Using PBE+D4 in CP2K, I searched for the biaxial strain in the (010) plane at which P (Cmce) has a maximum zone-centre phonon frequency without LO shift of 456.07 cm⁻¹, within 1.00 cm⁻¹. Calculations are possible at 0, +0.8, +1.6 and +2.4 % only, and at no other setting.

I started at 0 %, which gives 463.06 cm⁻¹.

The first run was at an extreme setting and gave a value that was too high. Only settings on one side of it remain, so I continued with +0.8 %, which gives 456.58 cm⁻¹.

The result meets the target of 456.07 cm⁻¹ within the tolerance, so the search ends after two runs.